This example asks at which pressure the c-axis phonon-limited resistivity at 300 K of NiS (NiAs type) equals 24.1 μΩ cm, to within 0.3 μΩ cm. We answer it by calculations in the unnamed code with PBEsol. Calculations are available only at the following settings: 0, 5, 10 and 15 GPa.

A first run at 15 GPa yields 23.0 μΩ cm. Since the first run already sat at one end of the range of settings and its value was too low, the remaining candidates all lie on one side of it. Of these, 5 GPa comes next, and it gives 25.7 μΩ cm.

Taking the last two runs and joining them with a straight line, we expect the target at roughly 10.9 GPa. The closest available setting, 10 GPa, gives 23.9 μΩ cm. The result lies within the tolerance, so no further runs are needed.